### Search among crystals of four elements for a target formation energy

The aim is to find, among 13 crystals of four elements, one with a formation energy of -2.53 eV/atom, within 0.09 eV/atom. Candidates are calculated one by one with r2SCAN+D4 in the unnamed code.

From earlier calculations, the volume per atom values are as follows.

| candidate | volume per atom (Å³) |
|---|---|
| AlGa2InO6 (Cm) | 10.95 |
| Al2InAsP2 (Cm) | 22.67 |
| Al2GaSbAs2 (P3m1) | 24.71 |
| In4TeSe2S (Pm) | 30.79 |
| GaIn2Sb2As (P3m1) | 30.50 |
| AlGa2AsP2 (P3m1) | 20.93 |
| Cu3AsSeS3 (R3m) | 18.70 |
| AgBiPI (R3m) | 26.84 |
| ZnAlGaO4 (Imma) | 9.79 |
| RbLiBrF (R3m) | 22.26 |
| GaInCdO4 (Imma) | 12.50 |
| Na2Al3AgO6 (C2/m) | 9.76 |
| InAgSeS (R3m) | 20.94 |

In earlier results for crystals of four elements, the formation energy is mostly higher when the volume per atom is larger. This is used to choose the next candidate. First calculated: Al2GaSbAs2, at -0.39 eV/atom. Since the value is above the target, a candidate with a smaller volume per atom follows: Na2Al3AgO6, at 9.76 Å³. Result: -2.55 eV/atom. The target value -2.53 eV/atom is met by this crystal, and the search stops.